## Locating the share of Se replaced by Te at which ZnHgSe2 (P3m1) reached the desired mean nearest-neighbour distance

In this section, the share of Se replaced by Te was sought at which the mean nearest-neighbour distance of ZnHgSe2 (P3m1) reached 2.50 Å to within 0.01 Å. The runs were made with PBEsol in VASP. No settings other than 0, 16.7, 66.7, 83.3 and 100 % could be used for the runs.

The search began at 83.3 %, where the value came out at 2.63 Å.

The value was too high. Since one run alone did not indicate the direction, a second one followed at 66.7 %, giving 2.58 Å.

The last two runs, joined by a straight line, pointed to about 40 %. The next run was therefore made at 16.7 %, the nearest setting available, and gave 2.52 Å.

A straight line through the two most recent runs met the target at roughly 0 %. Since 0 % was the nearest available setting, it was taken next. It gave 2.50 Å.

With this value inside the tolerance, the search was complete after four runs.